Finding the biaxial strain in the (110) plane that gives TaRuPb2O6 (P4/mmm) the required volume per atom

We want the biaxial strain in the (110) plane at which TaRuPb2O6 (P4/mmm) has a volume per atom of 13.22 Å³, to within 0.03 Å³. The runs below use PET-OMat-S in UPET 0.3.1. For this question, the choice is limited to -2, -1, 0, +1 and +2 %, since those are the only settings at which runs are possible.

We start at −2 %. This gives 12.94 Å³. At this point the result is too low. It is known that stretching a crystal usually gives it more volume. Following that, the next run uses 0 %, and the value there is 13.22 Å³. That result is close enough to the target, and the search ends.